**Finding a crystal with a set Debye temperature among crystals of space group Immm**

There are 12 candidates, all crystals of space group Immm. The goal is a Debye temperature of 290 K, with a tolerance of 20 K. Calculations use PET-MAD-S 1.6 in UPET, one crystal at a time. Earlier calculations give the mean nearest-neighbour distance of each candidate:

\begin{tabular}{lr}
\hline
candidate & mean nearest-neighbour distance (Å) \\
\hline
GaIn2S3 & 2.7318 \\
AlRu3 & 2.5200 \\
Li4AgBr2Cl3 & 2.6205 \\
Ba2SrS3 & 3.1061 \\
Ba3Al2Pb2 & 3.1107 \\
Al2InN3 & 2.0391 \\
Ta2NbC3 & 2.2205 \\
Y2InN3 & 2.3864 \\
WMo3Si8 & 2.5755 \\
Na9Sb2P & 3.0253 \\
BaCa2F6 & 2.4033 \\
Cd3Se2S & 2.7682 \\
\hline
\end{tabular}

Earlier results for crystals of space group Immm show a trend. Those with a larger mean nearest-neighbour distance mostly have a lower Debye temperature. This guides the choice.

Al2InN3 is calculated first. It gives 760 K. The value lies above the target. A candidate with a larger mean nearest-neighbour distance is needed. Na9Sb2P, at 3.0253 Å, gives 268 K. The value lies below the target. A candidate with a smaller mean nearest-neighbour distance is needed. Cd3Se2S, at 2.7682 Å, gives 262 K. Cd3Se2S breaks the rule of thumb. Its result lies further from the target. So the mean nearest-neighbour distance is not all that counts. Since the value is below the target, the search moves to a smaller mean nearest-neighbour distance. GaIn2S3, at 2.7318 Å, yields 272 K. This crystal meets the target of 290 K. The search stops.